**Looking for the strain along a shortest lattice vector under uniaxial stress that gives GeSb2Te4 (single layer) the wanted mean nearest-neighbour distance**

Looking for the strain along a shortest lattice vector under uniaxial stress that puts the mean nearest-neighbour distance of GeSb2Te4 (single layer) at 2.9741 Å to within 0.0005 Å, using PBE calculations in GPAW 26.7.0. The available settings are limited to 0, +1, +2 and +4 %, and the answer must be sought among these.

Run 1 at +1 % gives 2.9811 Å. That is too high, and one run doesn't show which way to go, so we tried 0 % next. It gives 2.9833 Å. Drawing a straight line through the last two points puts the target near +4.2 %. So next is +4 %: 2.9742 Å. That matches 2.9741 Å within the tolerance. Search finished.

Below is the full list of runs described above, kept in run order.

| strain (%) | mean nearest-neighbour distance (Å) |
|---|---|
| 1 | 2.9811 |
| 0 | 2.9833 |
| 4 | 2.9742 |